Which of these 13 crystals of space group R-3c has a band gap on the k-point mesh of 2.48 eV, within 0.10 eV? We calculate the band gap on the k-point mesh for one candidate at a time, using PBE+U in VASP 6.6.1. Gaps under 0.1 eV are given as zero. The mean atomic mass is already known for every candidate. Here it is:

| candidate | mean atomic mass (u) |
|---|---|
| GdAlGa6In3 | 86.1 |
| Ba3MnGaO6 | 57.5 |
| Sr3MnIrO6 | 55.1 |
| BaSr3VO6 | 49.7 |
| Gd2Tl3Au6 | 191.8 |
| Sr3CrAlO6 | 39.8 |
| NiCuF3 | 35.8 |
| LaNiO3 | 49.1 |
| Ba3CrCoO6 | 56.3 |
| CaV2B2O7 | 23.0 |
| NaCa3VO6 | 26.4 |
| MnCO3 | 23.0 |
| VPdPb3O6 | 79.5 |

Earlier results for crystals of space group R-3c show that those with a higher mean atomic mass mostly have a smaller band gap on the k-point mesh. We use this to guide our choice.

First we calculate Ba3MnGaO6 and get a band gap on the k-point mesh of 0.00 eV. To bring the value up, we go to a crystal with a lower mean atomic mass: CaV2B2O7, at 23.0 u. This gives 2.41 eV. So this is the crystal we were looking for, and the search stops here after two runs.